I wanted to know at which biaxial strain in the (0001) plane the in-plane stress of Ti (hcp) would come to -2.16 GPa, within 0.20 GPa. This was worked out with PBEsol calculations in GPAW. Because runs were possible at -1, -0.5, +0.5 and +1 % only, the search was restricted to this set of settings.

The first run, at +1 %, gave 2.01 GPa. At this point the value was too high. From physics, more stretching needs more tensile stress. Following this, +0.5 % was run next and gave 1.02 GPa. A linear estimate based on the last two runs gave about -1.11 %. The run at the nearest available setting, -1 %, gave -2.10 GPa. As this was close enough to -2.16 GPa, the search was finished.